**Which of the crystals of space group P4/nmm has the wanted maximum zone-centre phonon frequency without LO shift?**

We look for a crystal among 10 crystals of space group P4/nmm whose maximum zone-centre phonon frequency without LO shift is 262.01 cm⁻¹, within 5.00 cm⁻¹. The maximum zone-centre phonon frequency without LO shift is calculated with PBEsol, using VASP, for one candidate after the other.

For each candidate we already have the mean nearest-neighbour distance from previous calculations:

```
candidate	mean nearest-neighbour distance (Å)
MgAlSi	2.627
LiMgBi	2.883
ZrAg	2.877
CuMo	2.552
NaMgBi	3.053
BaICl	3.232
SrZnSbF	2.608
RbCaSb	3.320
KMgBi	3.204
LaTeCl	3.074
```

In earlier results for crystals of space group P4/nmm, the mean nearest-neighbour distance and the maximum zone-centre phonon frequency without LO shift mostly move in opposite directions, so a larger mean nearest-neighbour distance points to a lower maximum zone-centre phonon frequency without LO shift. This guides the choice.

We begin with LaTeCl. Its maximum zone-centre phonon frequency without LO shift comes out as 235.96 cm⁻¹.

That is too low. Moving to a smaller mean nearest-neighbour distance, we take LiMgBi, whose mean nearest-neighbour distance is 2.883 Å. Its result is 331.54 cm⁻¹.

Drawing a straight line through the previous two points, the target should be near a mean nearest-neighbour distance of 3.022 Å. The nearest remaining candidate is NaMgBi, at 3.053 Å, which gives 261.04 cm⁻¹.

Since this is close enough to 262.01 cm⁻¹, we have found the crystal and stop here after three runs.